### Selecting among crystals that contain oxygen by band gap

Calculations with PBEsol in the unnamed plane-wave code are used to find, among 14 crystals that contain oxygen, one whose band gap is 4.34 eV within 0.20 eV. Candidates are taken one at a time.

Each candidate is listed below together with its mean atomic mass, which is already known.

| candidate | mean atomic mass (u) |
|---|---|
| InHO2 (Pmn2_1) | 37 |
| LaMnO3 (C2/c) | 48 |
| MgO2H2 (P-3m1) | 12 |
| ZrO2 (fluorite) | 41 |
| LiNbO3 (R-3c) | 30 |
| CaCdO2 (P4mm) | 46 |
| ZrO3 (P2_1/m) | 35 |
| Cs2O (R-3m) | 94 |
| TiO2 (anatase) | 27 |
| KTaO3 (cubic perovskite) | 54 |
| Nb2O5 (C2/m) | 38 |
| K2SO4 (Pnma) | 25 |
| SrO (WC type) | 52 |
| Ba4Sb2O (I4/mmm) | 116 |

In earlier results for crystals that contain oxygen, a smaller band gap was mostly found where the mean atomic mass was higher. This relation, limited to crystals that contain oxygen, is used to select candidates. The first calculation, for InHO2, yields 1.99 eV. The result is below the target, which points to a crystal with a lower mean atomic mass. MgO2H2, whose mean atomic mass is 12 u, gives 4.37 eV. The crystal sought has therefore been found, after two runs.